The question addressed here is which of 10 films with (100) faces has an electron affinity of 2.9 eV, within 0.1 eV. The electron affinity is calculated with r2SCAN+D3(BJ)-ATM in the unnamed code for one candidate at a time. As a starting point, the table below collects the band gap of each candidate, as obtained in earlier calculations.

```json
[
  {"candidate": "GaInSb2(100)", "crystal structure": "Pmn2_1", "film": "8.9 Å", "band gap (eV)": 0.89},
  {"candidate": "Ba2ZrO4(100)", "crystal structure": "I4/mmm", "film": "6.3 Å", "band gap (eV)": 2.78},
  {"candidate": "ZrSO(100)", "crystal structure": "P4/nmm", "film": "10.7 Å", "band gap (eV)": 1.87},
  {"candidate": "MgH2(100)", "crystal structure": "rutile", "film": "11.2 Å", "band gap (eV)": 3.91},
  {"candidate": "ScHfTaO6(100)", "crystal structure": "P4_2nm", "film": "7.2 Å", "band gap (eV)": 3.86},
  {"candidate": "Ag3AsS4(100)", "crystal structure": "Pmn2_1", "film": "7.7 Å", "band gap (eV)": 1.85},
  {"candidate": "CsCSN(100)", "crystal structure": "Pnma", "film": "12.3 Å", "band gap (eV)": 4.88},
  {"candidate": "BiVO4(100)", "crystal structure": "I4_1/amd", "film": "11.0 Å", "band gap (eV)": 2.75},
  {"candidate": "GaCuS2(100)", "crystal structure": "Pmn2_1", "film": "5.7 Å", "band gap (eV)": 1.12},
  {"candidate": "Sr2ZrTiO6(100)", "crystal structure": "I4/m", "film": "8.3 Å", "band gap (eV)": 3.38}
]
```

The choice of candidates is guided by earlier results for films with (100) faces, in which the electron affinity is mostly smaller where the band gap is larger. Starting with ZrSO(100), the calculation gives an electron affinity of 4.3 eV. With the value too high, the next choice is Sr2ZrTiO6(100), which has a larger band gap of 3.38 eV and gives 2.9 eV. With this result, the crystal in question is identified as the one that was sought, after two runs in total.